The target is a lattice parameter b of 3.549 Å for VNi2 (Immm), to within 0.001 Å. Runs with PBE in VASP at different values of the pressure are used to locate it. The calculations are restricted to the following settings: 0, 1.5, 3 and 4.5 GPa.

We begin at 0 GPa, which yields 3.562 Å.

With the value too high, the choice of the next setting follows from the fact that pressure usually shortens the lattice parameters. Accordingly, 3 GPa is tried next, and it yields 3.550 Å.

The result is close enough to the target of 3.549 Å, and the search stops after two runs.